The aim is to find the biaxial strain in the (001) plane at which the volume per atom of La4PbSb2 (I-42d) reaches 34.4 Å³, within 0.1 Å³. Calculations with SevenNet-0 in SevenNet 0.13.0 are used to answer this. Calculations are available only at 0, +0.8, +1.6 and +2.4 %, so the question can be answered only for these settings.

A first calculation is made at 0 % and gives 33.4 Å³. Given that stretching a crystal usually gives it more volume, and that the present value is too low, the setting +1.6 % follows. Its result is 34.1 Å³. According to a linear estimate from the last two runs, the target lies at about +2.29 %. A run at the nearest available setting, +2.4 %, gives 34.4 Å³. With this value inside the tolerance, no further runs are needed.

In order of execution, the runs are summarized in the table below.

```
strain (%)  volume per atom (Å³)
0                           33.4
1.6                         34.1
2.4                         34.4
```